**Finding the pressure that gives AlB3N4 (Imm2) the wanted minimum direct gap**

At which pressure does the minimum direct gap of AlB3N4 (Imm2) reach 2.66 eV, within 0.02 eV? We answer this with PBE+D3(BJ) calculations in VASP. The workflow accepts only 0, 2, 4 and 6 GPa as settings, so the answer has to come from this list.

We start at 4 GPa and get 2.51 eV.

This is too low, and one run does not show which way to go, so we try 0 GPa next. It gives 2.76 eV.

From the last two runs, a linear estimate gives about 1.6 GPa. The nearest setting we can use is 2 GPa, and it gives 2.66 eV.

That is close enough to the target of 2.66 eV, and the search ends.